Reaching a wanted band gap in Al5BN6 (P3m1): a scan of the pressure

At which pressure does the band gap of Al5BN6 (P3m1) come to 4.34 eV, within 0.02 eV? This is answered with calculations using rev-vdW-DF2 in CP2K. The crystal structures had been relaxed with r2SCAN before these calculations. The choice is limited to 0, 2.5, 5, 7.5 and 10 GPa, because runs were possible only at these settings.

A first run at 0 GPa results in 4.23 eV.

With the first run at the limit of the range and its value too low, only the settings on the far side were left to try. 2.5 GPa came next and gave 4.33 eV. This meets the target within the tolerance, which ended the search.